**Selecting one of the crystals of four elements by its elastic constant C33**

The search covers 9 crystals of four elements. The goal is an elastic constant C33 of 148.2 GPa, within 10.0 GPa. Each candidate is calculated in turn with RPBE in SIESTA 5.4.2. Earlier calculations give the volume per atom for each candidate. They are listed below.

```
candidate          volume per atom (Å³)
MgHgTeSe (R3m)                   33.857
CdHgSeS (P3m1)                   30.081
ScGaCu2O4 (P-3m1)                12.711
TaNbAg2O6 (R3)                   12.960
ZnHgSeS (R3m)                    25.892
GaInCu2O4 (P-3m1)                13.419
BeCdSeS (P3m1)                   22.166
MgAlHC (P4/mmm)                  10.344
Ba6NaLiN2 (P-6m2)                41.525
```

Among crystals of four elements, those with a larger volume per atom mostly have a lower elastic constant C33. Earlier results show this. The search uses it.

The first calculation, for MgHgTeSe, gives 56.3 GPa.

That is too low. The next candidate has a smaller volume per atom. It is ZnHgSeS, at 25.892 Å³, and it gives 93.6 GPa.

A linear estimate from the last two results gives a volume per atom of about 14.233 Å³. The nearest remaining candidate is GaInCu2O4, with 13.419 Å³. Its result is 311.5 GPa.

A straight line through the last two results puts the target at a volume per atom of about 22.767 Å³. Of the candidates left, BeCdSeS is closest, at 22.166 Å³. It gives 146.5 GPa.

This is the crystal sought. The search took four runs.